# The band gap of Mg3Zn2S5 (Immm) as a function of strain along [010] under uniaxial stress

At which strain along [010] under uniaxial stress does the band gap of Mg3Zn2S5 (Immm) come to 1.203 eV, within 0.008 eV? I answered this with PBE calculations in CP2K. The available settings are -3, -2, -1 and 0 %. No runs are possible between or beyond these values.

I began with a run at -2 % and got 1.111 eV.

The value is too low, and one run alone does not show the direction. A second run at 0 % gave 1.204 eV.

Since this lies within the tolerance, no further runs were needed. The search took two runs in total.

Between the runs, an interpolation puts the exact value of 1.203 eV at about -0.02 %.